Our task is to find, among 15 crystals that contain iodine, a crystal whose effective hole mass is 0.76 mₑ, within 0.04 mₑ. We use LDA in FLEUR MaX-R8.1 and calculate one candidate after another. Keep in mind that the structures were first relaxed with PBEsol, and only then were the values calculated with another method. Before we start, it helps to look at the band gap of each candidate. These values come from earlier calculations:

| candidate | band gap (eV) |
|---|---|
| Cs3I2Br (P4/mmm) | 3.599 |
| Rb3LiI4 (Pm-3m) | 3.107 |
| Tl2SnPbI6 (P4/mmm) | 0.458 |
| Hg2IBr (I4mm) | 1.316 |
| Cs2SnPbI6 (P4/mmm) | 0.592 |
| Ba2IN (R-3m) | 0.973 |
| KNa3I4 (Pm-3m) | 3.265 |
| SrCaAsI (Pmm2) | 0.536 |
| Cs3RbI4 (Im-3m) | 3.320 |
| RbLi3I4 (Pm-3m) | 3.219 |
| Ba2IBrF2 (P4mm) | 4.087 |
| Li6IBrCl4 (Cmmm) | 4.854 |
| CuI (zinc blende) | 1.094 |
| CsI (rock salt) | 3.665 |
| In2IBr (Amm2) | 0.779 |

We can use a trend seen in earlier results for crystals that contain iodine. Those with a larger band gap mostly have a larger effective hole mass, which tells us where to look. For Tl2SnPbI6, the first one we try, the effective hole mass is 0.05 mₑ. To bring the value up, we go to a crystal with a larger band gap: RbLi3I4, at 3.219 eV. This gives 0.71 mₑ. If we draw a straight line through the last two results, the target falls at a band gap of about 3.428 eV. The closest remaining candidate is Cs3RbI4 (3.320 eV), which gives 0.98 mₑ. Too high. So we look for a smaller band gap and choose KNa3I4, at 3.265 eV. Its result is 0.76 mₑ. This crystal meets the target of 0.76 mₑ, so no more candidates need to be checked. In total the search took four runs.